We want the biaxial strain in the (001) plane at which TiWO5 (Amm2) has a mean nearest-neighbour distance of 1.9046 Å, give or take 0.0030 Å. To find it we run vdW-DF-C09 calculations with SIESTA 5.4.2. What we have to work with is a fixed set of settings, namely -2.4, -1.2, 0, +1.2 and +2.4 %.

Beginning at −1.2 %, the result is 1.8682 Å. What we have so far is too low. Physics helps here: stretching a crystal usually moves its atoms apart. Following that, the next setting is 0 %, and it gives 1.8835 Å. A straight line through the last two runs reaches the target at about +1.7 %. The nearest setting we can use is +1.2 %, and it gives 1.8977 Å. We're heading in the right direction, just not far enough yet. Going on to +2.4 % gives 1.9066 Å. That result is within the tolerance, and the search ends. Between the runs, an interpolation puts the exact value of 1.9046 Å at about +2.13 %.